Crystals that contain silicon: which one has the wanted longitudinal speed of sound

We look for a longitudinal speed of sound of 6.5 km/s, within 0.1 km/s, among 13 crystals that contain silicon. One crystal is calculated at a time. The method is PBEsol, and the program is the unnamed code. For reference, the table gives the volume per atom of all candidates. The numbers are from earlier calculations.

| candidate | structure | volume per atom (Å³) |
|---|---|---|
| TaNiSi | half-Heusler | 14.72 |
| CdCu2SiSe2S2 | Fmm2 | 20.21 |
| MgZnSi2Sb2As2 | C2 | 25.22 |
| MnCoOsSi | F-43m | 11.91 |
| Si4GeC | P3m1 | 16.93 |
| Si4GeC5 | I-4m2 | 10.63 |
| Fe8Si7Ge | R3 | 10.84 |
| NbSi2 | P6_222 | 14.38 |
| SiGe | Imm2 | 21.28 |
| TaNi6Si4 | P-6m2 | 11.66 |
| SiGe2Sn | Pmm2 | 24.82 |
| K2La2Si3O10 | I4/mmm | 11.42 |
| Si9Ge2Sn | P31m | 21.43 |

The choice of candidate relies on earlier results for crystals that contain silicon. In those results, the longitudinal speed of sound is mostly lower where the volume per atom is larger.

1. For Fe8Si7Ge, the first candidate, the longitudinal speed of sound is 7.9 km/s.
2. The value is too high. The next crystal, TaNiSi, has a larger volume per atom of 14.72 Å³. The result is 5.5 km/s.
3. By a straight line through the last two results, the target lies near a volume per atom of 13.10 Å³. The next candidate is MnCoOsSi, with 11.91 Å³. It gives 6.0 km/s.
4. This lies below the target. Next is K2La2Si3O10, whose volume per atom is smaller, at 11.42 Å³. Its result is 6.5 km/s.

The result is within the tolerance of the target. This crystal is the answer, found after four runs.